Which of the 8 crystals that contain sulfur has a density of 3.94 g/cm³, to within 0.06 g/cm³? The density is calculated for one candidate at a time with PET-MAD-S 1.6+D3(BJ) in UPET. Each candidate's mean atomic mass has already been determined and is shown in the following table.

| candidate | structure | mean atomic mass (u) |
|---|---|---|
| Zn3CdS4 | P3m1 | 55 |
| ZnS | P6_222 | 49 |
| In6Te2SeS3 | Cm | 93 |
| Cd4TeS3 | P-43m | 84 |
| Cd4Se3S | P-43m | 90 |
| In2TeS | Pmn2_1 | 97 |
| Zn3Be2SeS4 | R3m | 42 |
| W4Se5S3 | Pm | 102 |

In earlier results for crystals that contain sulfur, crystals whose mean atomic mass is higher mostly have a density that is higher as well. This trend steers the search.

The calculation for Cd4Se3S, the first candidate, yields a density of 5.43 g/cm³.

Since the value is too high, Zn3CdS4 is tried next because of its lower mean atomic mass of 55 u. Its result is 4.40 g/cm³.

The result lies above the target. We therefore move to a lower mean atomic mass and try ZnS (49 u), which gives 4.64 g/cm³.

Against the rule of thumb, ZnS takes the value further from the target. Clearly the mean atomic mass is not all that matters, and the search goes on. As the value exceeds the target, a crystal with a lower mean atomic mass is chosen next. This is Zn3Be2SeS4, at 42 u, and the result is 3.93 g/cm³.

The value is close enough to 3.94 g/cm³, so this is the crystal required.